Here, 15 crystals that contain hafnium are candidates. One of them should have a product of resistivity and mean free path of 15.11 ×10⁻¹⁶ Ω m², within 0.60 ×10⁻¹⁶ Ω m². The candidates are calculated one by one with r2SCAN, using the unnamed code. Earlier calculations give the following values of volume per atom for the candidates.

| candidate | volume per atom (Å³) |
|---|---|
| Hf2Al3Pd (R-3m) | 16.9 |
| ScHfSb (P4/nmm) | 22.8 |
| HfTiSnN3 (I4mm) | 11.7 |
| Hf2TiNbN2 (Amm2) | 14.1 |
| HfCu2Si2 (I4/mmm) | 14.0 |
| HfMoN (P3m1) | 13.7 |
| HfNb2N3 (I4/mmm) | 11.1 |
| Hf2PC (R3m) | 19.4 |
| HfSi2 (Fddd) | 16.0 |
| Hf2InC (R3m) | 17.6 |
| Hf2VCN2 (P3m1) | 10.9 |
| Hf2TiN3 (P-3m1) | 10.9 |
| Hf3N2 (R-3m) | 13.9 |
| HfRh3 (Cu3Au type) | 15.0 |
| HfTaNbN3 (I4mm) | 11.1 |

Earlier results are available for crystals that contain hafnium. They show that those with a larger volume per atom mostly have a larger product of resistivity and mean free path, and the candidates are chosen accordingly.

1. For HfNb2N3, taken first, a product of resistivity and mean free path of 8.31 ×10⁻¹⁶ Ω m² is found.
2. This is too low. So a crystal with a larger volume per atom is taken next: HfRh3, with 15.0 Å³. It gives 7.52 ×10⁻¹⁶ Ω m².
3. The result for HfRh3 does not follow the rule of thumb. It is further from the target. More than the volume per atom must matter. The search continues. As the last result was too low, the search moved to a larger volume per atom and took Hf2PC (19.4 Å³), giving 17.30 ×10⁻¹⁶ Ω m².
4. From a straight line through the last two results, about 18.4 Å³ is expected for the volume per atom. Hf2InC is nearest among those left, with 17.6 Å³. It gives 23.15 ×10⁻¹⁶ Ω m².
5. The result for Hf2InC moved away from the target. This goes against the rule of thumb. So the volume per atom is not all that counts. The search is continued. Since the result exceeds the target, the next candidate should have a smaller volume per atom. This is HfSi2 (16.0 Å³), which gives 12.43 ×10⁻¹⁶ Ω m².
6. By a linear estimate, a volume per atom of about 16.4 Å³ is needed. The closest remaining candidate is Hf2Al3Pd (16.9 Å³). The result is 14.75 ×10⁻¹⁶ Ω m².

The crystal sought has therefore been found.